At which biaxial strain in the (001) plane does the Drude plasma energy of HfIr3 (Cu3Au type) reach 6.156 eV, within 0.010 eV? Calculations with r2SCAN in the unnamed code answer this. Calculations are available only at the following settings: -1.2, 0, +1.2 and +2.4 %.

The first run, at 0 %, gives 6.019 eV. This is too low, and one run does not show which way to go. A second run at +2.4 % gives 5.875 eV.

Reversing direction, the run at -1.2 % gives 6.155 eV. The result is close enough to the target of 6.156 eV, and the search stops here.